Which of 13 crystals of space group Imm2 has a formation energy of -1.8864 eV/atom, within a tolerance of 0.1000 eV/atom? To answer this, the formation energy of individual candidates is calculated in turn with revTPSS in VASP 6.6.1.

For each candidate, the volume per atom has been determined in previous calculations, as summarised in the table below.

```
candidate,volume per atom (Å³)
SiGeSn2O8,10.56
Zn3TeSeS,22.92
Zr2SiGeO8,10.90
VW3Si4Ge4,13.89
VMo3Si4Ge4,13.92
GaIn2SbAs2,28.57
LaScAl2O6,10.34
Al3B2As3P2,18.12
AlIn2SbAs2,28.63
Al3Ga2As3P2,21.91
Ti3VSi4Ge4,14.44
YAlGaN3,11.03
MgZn2Hg2S5,22.73
```

For crystals of space group Imm2, previous results suggest that the volume per atom and the formation energy tend to rise together: those with a larger volume per atom mostly have a higher formation energy. This serves as a guide in the present search.

The calculation for GaIn2SbAs2, taken first, gives -0.1526 eV/atom. To lower the result, a candidate with a smaller volume per atom is selected, namely Al3B2As3P2 (18.12 Å³). It yields -0.1320 eV/atom. Against the expected tendency, Al3B2As3P2 takes the value further from the target. Evidently, the volume per atom does not determine the outcome on its own. Since the result exceeds the target, the next candidate is chosen with a smaller volume per atom. This is LaScAl2O6, with a volume per atom of 10.34 Å³, and its calculation yields -3.2969 eV/atom. Linear estimation from the two latest results indicates a volume per atom of about 13.81 Å³. Of those remaining, VW3Si4Ge4 (13.89 Å³) is the nearest, and it gives -0.3235 eV/atom. A linear estimate from the last two results puts the target near a volume per atom of 12.02 Å³. The closest remaining candidate is YAlGaN3 (11.03 Å³), which yields -0.9064 eV/atom. This value is too high, so a crystal with a smaller volume per atom is considered next: SiGeSn2O8, whose volume per atom is 10.56 Å³. It gives -1.9246 eV/atom. As this value is within the tolerance of the target, the search is concluded, and this crystal is the one sought.